We look for a crystal among 9 crystals that contain nickel whose longitudinal speed of sound is 6.008 km/s, to within 0.050 km/s. Each candidate is calculated in turn with EAM, using LAMMPS.

To guide the choice, the table below gives the known mean atomic mass of every candidate.

```
candidate     structure  mean atomic mass (u)
Fe4Ni5Pt           P2/m                  71.2
Al2Ni2Cu3Ag3         Pm                  68.6
Fe2Ni5             R-3m                  57.9
Fe4Co2NiPt         C2/m                  74.4
FeNi2Au            Pmma                  92.6
FeNi2Pd          I4/mmm                  69.9
Ni3Pd              C2/m                  70.6
Al5Ni            P4/mmm                  32.3
CoNiPd2              Cm                  82.6
```

Earlier results for crystals that contain nickel show that those with a higher mean atomic mass mostly have a lower longitudinal speed of sound. This guides the choice of the next candidate.

We start with FeNi2Au, which gives 3.828 km/s. The result lies below the target. We therefore move to a lower mean atomic mass and calculate Al5Ni (32.3 u), which yields 6.001 km/s. This crystal is the one sought, and the search ends with two runs in total.